Here we search for the biaxial strain in the (110) plane that gives Ir (fcc) a strain normal to the plane of 1.04 %, with a tolerance of 0.20 %, by running LDA calculations in GPAW 26.7.0. Runs are available at -3, -1.5, +1.5 and +3 % and at no other settings.

The first run, at -3 %, gives 2.14 %.

Our current value is too high. Because a crystal that is stretched in a plane usually gets thinner across it, the next run uses -1.5 %, and the result is 0.95 %. This is within the tolerance of the target, so the search ends here after two runs.